We search 13 crystals of space group Imm2 that contain phosphorus for one whose minimum direct gap equals 0.4 eV within 0.1 eV. Each candidate requires a calculation with HSE06, carried out in VASP 6.6.1. Structural relaxation was carried out beforehand, with r2SCAN. The table below lists the candidates together with their mean atomic mass, which is already known.

```
candidate   mean atomic mass (u)
Ga5P4N                      48.7
Al5As4P                     46.6
B5SbAs2P2                   38.8
B3SbAsP                     43.3
P3N5                        20.4
In5Sb3P2                   100.1
In3AsP2                     80.2
Al3AsPN                     33.5
Al3In2As4P                  64.1
Al2InSbP2                   58.7
Al2GaP2N                    33.3
In3SbAsP                    95.4
Al5SbAs2P2                  46.8
```

The choice is guided by earlier results for crystals of space group Imm2 that contain phosphorus, which show that those with a higher mean atomic mass mostly have a smaller minimum direct gap.

1. The calculation for Al3In2As4P, the first candidate, yields 1.9 eV.
2. Too high. We move to a higher mean atomic mass and take In3SbAsP, whose mean atomic mass is 95.4 u. The result is 0.4 eV.

The result falls within the tolerance, and the search among the crystals stops here after two runs.